To find a crystal among 12 crystals that contain carbon with a maximum zone-centre phonon frequency without LO shift of 472.91 cm⁻¹ to within 20.00 cm⁻¹, sequential PBE calculations were carried out in SIESTA 5.4.2. Earlier calculations had provided the volume per atom for every candidate, as summarised in the following table.

| candidate | structure | volume per atom (Å³) |
|---|---|---|
| TiC | zinc blende | 13.262 |
| WMoCO | P3m1 | 12.334 |
| ScRe2SiC | Cmcm | 15.145 |
| HfTiC2 | P4/mmm | 11.532 |
| SiC7 | P-43m | 7.030 |
| ScVC2 | R-3m | 10.546 |
| ZrC | rock salt | 13.090 |
| GeSn2C | P-4m2 | 23.180 |
| Sc3SnC | Pm-3m | 18.702 |
| ZrTaCN | P4/mmm | 11.812 |
| InCd2C | Cmcm | 21.360 |
| CaSc2CO2 | I4/mmm | 15.246 |

Among crystals that contain carbon, a larger volume per atom had mostly gone with a lower maximum zone-centre phonon frequency without LO shift in earlier results, and this was used to select the next candidate.

We began with TiC, which gave 542.20 cm⁻¹.

To lower the result, we selected ScRe2SiC, whose volume per atom of 15.145 Å³ was larger, and obtained 947.19 cm⁻¹.

The result for ScRe2SiC moved away from the target, contrary to the rule of thumb, so the volume per atom did not determine the outcome alone. The search continued. As the result was too high, GeSn2C followed, with a larger volume per atom of 23.180 Å³. It gave 448.97 cm⁻¹.

A straight line through the last two results placed the target at a volume per atom of about 22.794 Å³. Of the remaining candidates, InCd2C came closest, with 21.360 Å³, and gave 477.83 cm⁻¹.

The result met the target of 472.91 cm⁻¹ within the tolerance, and this crystal was taken as the one sought.